The question here is at which biaxial strain in the (010) plane the strain normal to the plane of SrHfNi4Si4 (C2/m) comes to -2.510 %, to within 0.300 %. Calculations with PBEsol in VASP are used to find it. Calculations can be run only at the settings -3, -1.5, +1.5 and +3 %.

The first run, at +1.5 %, gives -1.294 %. The result is too high. Physics helps with the next choice here: a crystal that is stretched in a plane usually gets thinner across it. Following this, we move to +3 %, which gives -2.630 %. The result is within the tolerance of the target value, so no further runs are needed. In total the search took two runs.